## Target density of AgW6 (Fmmm) and the corresponding biaxial strain in the (100) plane

The task is to find the biaxial strain in the (100) plane at which the density of AgW6 (Fmmm) reaches 17.765 g/cm³, to within 0.030 g/cm³. Calculations with PBEsol in VASP are used to answer it. The settings that can be calculated are -1.6, -0.8, 0, +0.8 and +1.6 %. Values in between cannot be run.

Starting at +0.8 %, the value obtained is 17.956 g/cm³.

It is known that stretching a crystal usually lowers its density. As the present value is too high, the next run uses +1.6 %, which returns 17.785 g/cm³. The result is within tolerance of the target of 17.765 g/cm³, and the search closes here.